Target: a band gap of 0.588 eV within 0.100 eV, among 15 crystals of space group C2/m that contain oxygen. Each candidate is calculated in turn with PBEsol in GPAW 26.7.0 with local orbitals. Known mean atomic mass of the candidates:

| candidate | mean atomic mass (u) |
|---|---|
| Si2GePbO8 | 38.7 |
| FeRuBi2O6 | 67.1 |
| ZrGeO4 | 38.0 |
| ZrSi3O8 | 25.3 |
| HfSi3O8 | 32.6 |
| HfSi2Ge4SnO16 | 37.5 |
| GeSn3O8 | 46.4 |
| ZnSnO3 | 46.4 |
| HfSi2GeO8 | 36.3 |
| TiSn3O8 | 44.3 |
| Co2AuBiO4 | 73.5 |
| CoRuBi2O6 | 67.4 |
| ScInO3 | 41.6 |
| ZrSi2GeO8 | 29.0 |
| TiRuBi2O6 | 66.3 |

For crystals of space group C2/m that contain oxygen, earlier results link a higher mean atomic mass mostly to a smaller band gap. The search uses this to choose candidates.

The search starts with HfSi2GeO8, whose band gap comes out as 3.052 eV. Too high, hence a higher mean atomic mass. FeRuBi2O6, at 67.1 u, gives 0.000 eV. A straight line through the last two points calls for a mean atomic mass of about 61.2 u. TiRuBi2O6, whose mean atomic mass is 66.3 u, comes nearest and gives 0.000 eV. To bring the value up, GeSn3O8 with a lower mean atomic mass (46.4 u) is calculated next: 0.657 eV. With the result inside the tolerance of the target, this crystal is the one sought. The search took four runs.